## Adjusting biaxial strain in the (001) plane to reach a target mean nearest-neighbour distance for CoCu4IrWMo (Amm2)

At which biaxial strain in the (001) plane does the mean nearest-neighbour distance of CoCu4IrWMo (Amm2) reach 2.4897 Å, within 0.0010 Å? I answer this with PET-OMat-S calculations in UPET. Only the following settings can be used for a run: -1, -0.5, 0, +0.5 and +1 %.

I start at +0.5 %, which gives 2.5088 Å. The value so far is too high. Since stretching a crystal usually moves its atoms apart, I moved to -0.5 %, which gave 2.4957 Å. A straight line through the last two runs reaches the target at about -0.96 %. The nearest available setting is -1 %, which gives 2.4897 Å. That is within the tolerance, so the search stops here.